Sought is the pressure at which YGa2 (P6/mmm) has a basal-plane product of resistivity and mean free path of 13.022 ×10⁻¹⁶ Ω m², within 0.030 ×10⁻¹⁶ Ω m². Calculations with PBEsol in the unnamed plane-wave code are used. Only 0, 1, 2 and 4 GPa are supported as settings for new runs.

A first run is made at 4 GPa, giving 12.733 ×10⁻¹⁶ Ω m². A result below the target was obtained at the very first setting, which lay at one end of the range. Only one direction was therefore left open, and 2 GPa was run next, giving 13.009 ×10⁻¹⁶ Ω m². This result lies within the tolerance of the target value, so no further runs were made.